What strain along [11-20] under uniaxial stress gives V3Ga3N8 (P-6) the transverse strain we are after

The question was at which strain along [11-20] under uniaxial stress the transverse strain of V3Ga3N8 (P-6) reaches -0.62 %, to within 0.06 %. I've tried to answer it with r2SCAN calculations in the unnamed code. I should mention that I'm limited to -1.6, -0.8, +0.8 and +1.6 %, and runs at any other setting aren't possible.

Starting at -1.6 %, I obtained 0.57 %.

So far the value had come out too high. As a crystal that is stretched in one direction usually shrinks across it, the sensible next step was -0.8 %, and that run gave 0.29 %.

Going by a straight line through the two most recent runs, the target should lie near +1.80 %. I used the nearest available setting, +1.6 %, which gave -0.58 %.

That falls within the tolerance, so no further runs were needed.